For SiGeO4 (Cmmm), the strain along [100] under uniaxial stress yielding a volume per atom of 8.782 Å³ to within 0.020 Å³ is sought. PBE calculations with VASP are used for this purpose. The accessible settings were limited to -2.4, -1.2, 0, +1.2 and +2.4 %, and no intermediate values were considered.

The first run, at 0 %, gives 8.867 Å³.

−1.2 % was tried next, because the value so far was too high and stretching a crystal usually gives it more volume. It gave 8.787 Å³.

The result falls within the tolerance, and the search was terminated at this point.